Our question concerns CoRuSi4 (R-3m): for which pressure is its density equal to 5.65 g/cm³, within a tolerance of 0.03 g/cm³? We answer it by calculation, using CP2K with PBE. The available settings are limited to 0, 5, 10 and 20 GPa, and the answer must be sought among these.

At 0 GPa, the calculated value is 5.38 g/cm³.
The current value is too low. From physics we expect the following: pressure raises the density. Following this, we continue with 5 GPa and obtain 5.53 g/cm³.
Assuming a straight line through the two most recent points, we expect the target at about 9.0 GPa. The run at 10 GPa, the nearest available setting, gives 5.67 g/cm³.
Since this value is close enough to the target of 5.65 g/cm³, the search is complete. It took three runs.

The following table summarizes the runs discussed so far, arranged in the sequence in which they were performed.

```
pressure (GPa)  density (g/cm³)
0                          5.38
5                          5.53
10                         5.67
```